Effect of pressure on the lattice parameter b of Si2GeO6 (C222), with a target value in view

Question: what pressure gives Si2GeO6 (C222) a lattice parameter b of 9.067 Å, within 0.010 Å? The runs below use rigid-ion Morse as implemented in LAMMPS. The settings I can compute are limited to 0, 3, 6 and 9 GPa.

Run one, at 0 GPa: 9.149 Å. The value so far is too high. Since pressure usually shortens the lattice parameters, I moved to 3 GPa, which gives 9.068 Å. This meets the target within the tolerance, which ends the search after two runs.